Screening crystals of four elements by Debye temperature

Here, 9 crystals of four elements are candidates. One of them should have a Debye temperature of 514.93 K, within 10.00 K. The candidates are calculated one by one with SevenNet-l3i5+D3(BJ), using SevenNet. The volume per atom of each candidate is known from earlier calculations. The values are listed below.

```
candidate,volume per atom (Å³)
Al2GaIn3Sb6 (Cm),31.77
InCu2BSe4 (I-4),20.46
YGaIn4N6 (P3),15.27
Y2HfTiO7 (Imma),12.41
GdYSc2O6 (Pmn2_1),12.42
Sc2AsPO8 (I-4m2),11.20
Hf2SiGeO8 (I-4m2),11.25
Ba3Hf2SnO9 (P-3m1),14.52
Si2GePbO8 (C2),14.88
```

It has been found for crystals of four elements that, where the volume per atom is larger, the Debye temperature is mostly lower. This guides the search.

The first choice is Y2HfTiO7, with a result of 552.63 K. This is too high. So a crystal with a larger volume per atom is taken next: Ba3Hf2SnO9, with 14.52 Å³. It gives 478.90 K. A linear estimate points to a volume per atom of about 13.49 Å³. Among the remaining crystals, GdYSc2O6 is closest (12.42 Å³). For it, 520.19 K is found. The target of 514.93 K is met by this crystal. The search stops here.